### Adjustment of biaxial strain in the (001) plane to reach the required volume per atom of Pt2Ir (Immm)

Calculations with PBE in Quantum ESPRESSO 7.5 were run to find the biaxial strain in the (001) plane that brought the volume per atom of Pt2Ir (Immm) to 15.394 Å³ within 0.030 Å³. Runs were restricted to 0, +1, +2 and +3 %.

The search started at +3 %, which gave 15.771 Å³.
It was known that stretching a crystal usually gives it more volume. As the current value was too high, the search moved to +2 %, which gave 15.566 Å³.
A straight line through the last two runs reached the target at about +1.2 %. The nearest available setting was +1 %, which gave 15.376 Å³.
The tolerance was met, and the search ended here.